This search finds the biaxial strain in the (001) plane that gives MoO3 (P2_1/m) an extinction coefficient at 193 nm of 1.020, within 0.004. Each run is a rev-vdW-DF2 calculation in VASP. The accessible settings are limited to -1.5, -1, -0.5 and 0 %.

Run one, at 0 %: 0.969.

Starting from an end of the range gave a value that was too low. All remaining settings lie on one side, and -1 % is next. The result is 1.019. This matches the target within the tolerance. The search ends here, after two runs.